# Finding the strain along [001] under uniaxial stress that sets the Fermi velocity of WMo3 (P2/m)

At what strain along [001] under uniaxial stress does the Fermi velocity of WMo3 (P2/m) reach 6.958 ×10⁵ m/s, to within 0.010 ×10⁵ m/s? We answer this with calculations using BLYP in Quantum ESPRESSO 7.5. Before these calculations were made, each structure was relaxed using r2SCAN. Runs are available at -0.75, 0, +0.75 and +1.5 % only, so the answer must be sought among these settings.

The opening run is made at 0 %, and it returns 7.030 ×10⁵ m/s. We are above the target, but with only one point we cannot say which way to move. A run at +1.5 % gives 6.936 ×10⁵ m/s. Since the target falls between the values found at 0 % and +1.5 %, we try +0.75 %, which sits between them, and obtain 6.985 ×10⁵ m/s. The target of 6.958 ×10⁵ m/s lies between the results for +0.75 % and +1.5 %, which are neighbouring settings, but neither result is within the tolerance. The closer of the two is +1.5 %, with 6.936 ×10⁵ m/s. A straight line between the two results reaches the target at about +1.16 %.